We ask which of 12 crystals that contain iron has a band gap on the k-point mesh of 3.3 eV, within 0.1 eV. The band gap on the k-point mesh is calculated with PBE+U in VASP 6.6.1, one candidate at a time. A gap below 0.1 eV counts as zero. As a starting point, the following table gives the formation energy of each candidate, taken from earlier calculations.

| candidate | formation energy (eV/atom) |
|---|---|
| Zn2FeF6 (P4_2/mnm) | −2.604 |
| Mg2VFe3O8 (C2/m) | −2.270 |
| GdFeB4 (Pbam) | −0.550 |
| Sr3VFe2O8 (P1) | −2.594 |
| FeAgGe2O6 (C222) | −1.645 |
| FeCoTe3O8 (C2) | −1.527 |
| RbFeSi3O8 (C2) | −2.871 |
| Eu2Al2Fe15C3 (R-3m) | −0.031 |
| Rb2KFeF6 (Fm-3m) | −2.956 |
| Rb3FeSi2O7 (C2/c) | −2.584 |
| SrFeNiF7 (C2) | −3.018 |
| ZnFe5O8 (Cm) | −1.695 |

Earlier results for crystals that contain iron show that those with a higher formation energy mostly have a smaller band gap on the k-point mesh. This trend guides the choice among the candidates.

The first candidate is Sr3VFe2O8, and its band gap on the k-point mesh comes out as 1.1 eV. This is too low, so a crystal with a lower formation energy is chosen next: SrFeNiF7, with a formation energy of −3.018 eV/atom. It gives 3.5 eV. A linear estimate from the last two results suggests a formation energy near −2.983 eV/atom. The closest remaining candidate is Rb2KFeF6, with −2.956 eV/atom, which yields 4.2 eV. For Rb2KFeF6, the value moved the wrong way despite its formation energy, which shows that other factors play a part. The search goes on. Since the value is too high, we move to a crystal with a higher formation energy, namely Zn2FeF6 at −2.604 eV/atom. Its result is 2.1 eV. A straight line through the last two results puts the target at a formation energy of about −2.805 eV/atom. Among the remaining candidates, RbFeSi3O8 comes nearest, at −2.871 eV/atom, and it gives 3.4 eV. This crystal is therefore the one being looked for, and the search stops.